Matching a target band gap within crystals of space group R3m

Among 11 crystals of space group R3m, we searched for one with a band gap of 1.574 eV, within 0.100 eV, calculating the band gap with PBE in Quantum ESPRESSO 7.5 for one candidate at a time. The geometries were taken from an earlier relaxation with PBEsol.

The following table contains the mean atomic mass of all candidates, which was known in advance.

```
candidate   mean atomic mass (u)
YInB2N4                     35.2
AlB4N5                      14.0
Mg3Al2O6                    20.3
Si7Sn                       39.4
Na2Li2SeO                   25.8
NaSbTeSe                    87.8
HfTiCN                      63.1
Zn3Be2SeS4                  42.1
MgZnO2                      30.4
Hf3GeSnC3                   95.4
Ga4Sb3As                    89.9
```

Among crystals of space group R3m, a higher mean atomic mass had mostly gone with a smaller band gap in earlier results, and this was used to select the next candidate.

We began with HfTiCN, which gave 0.000 eV. This result was too low, so a crystal with a lower mean atomic mass was taken next: MgZnO2, with 30.4 u, gave 1.527 eV. This value fell within the tolerance, so the crystal was accepted and the search was concluded.